**Tuning the pressure to reach a chosen change in volume per atom for Sr2TaBiO6 (Pmm2)**

For Sr2TaBiO6 (Pmm2), the question was which pressure would bring the change in volume per atom to -8.5 %, within 0.4 %. Runs with PBEsol in VASP were made to settle it. Calculations were limited to the settings 2, 4, 6 and 8 GPa.

At 6 GPa, the first calculation gave -7.7 %. As the first value was too high and its trend unknown, a second run was made at 4 GPa, which gave -5.6 %. The result had moved away from the target, so 8 GPa, on the opposite side, was tried next, with -9.8 % as the result. We found that the target of -8.5 % fell between the results for 6 GPa and 8 GPa, which were adjacent settings. Neither was within the tolerance. The best available setting was therefore 6 GPa, with -7.7 %, and a straight line between the two results suggested about 6.8 GPa.